At which biaxial strain in the (100) plane does the mean nearest-neighbour distance of NbAs (I4_1md) come to 2.576 Å, within a tolerance of 0.002 Å? To answer this, a series of PBEsol calculations was run in GPAW. Calculations are available only at -3, -1.5, 0, +1.5 and +3 %, so the answer can be given only in terms of these settings.

The first setting tried is 0 %, which gives 2.602 Å.
It is established that stretching a crystal usually moves its atoms apart. As the value found up to this point is too high, the search continued at −3 %, where the calculation gave 2.576 Å.
This falls within the tolerance around the target of 2.576 Å, so the search closes after two runs.